The search covers 11 crystals that contain silver. Target: a Fermi velocity of 13.6 ×10⁵ m/s, within 0.4 ×10⁵ m/s. Each candidate is calculated in turn, with PBEsol in GPAW.

Earlier calculations give the mean nearest-neighbour distance of each candidate:

```
candidate     structure  mean nearest-neighbour distance (Å)
InNiCuAg           Pmmm                                2.663
Al3Ag            I4/mmm                                2.856
TiAgPdSi          F-43m                                2.684
AgMo            WC type                                2.739
NiAg          CsCl type                                2.596
Cu2AgPt            P2/m                                2.642
Cd2AgAu         Heusler                                2.865
CdAgSb     half-Heusler                                2.831
Ag3Au             P-6m2                                2.857
InAgSeS             R3m                                2.705
AlAg3             Fm-3m                                2.766
```

For crystals that contain silver, mean nearest-neighbour distance and Fermi velocity tend to rise together. Earlier results show a larger mean nearest-neighbour distance mostly paired with a higher Fermi velocity. This steers the choice.

The first candidate is AgMo. Its Fermi velocity comes out at 5.9 ×10⁵ m/s. The value lies below the target. A candidate with a larger mean nearest-neighbour distance is needed. Cd2AgAu, at 2.865 Å, gives 14.7 ×10⁵ m/s. A straight line through the last two results points to a mean nearest-neighbour distance of roughly 2.849 Å. Among those left, Al3Ag is nearest with 2.856 Å. Its result is 13.3 ×10⁵ m/s. This crystal fits the requirement. No further candidates are needed.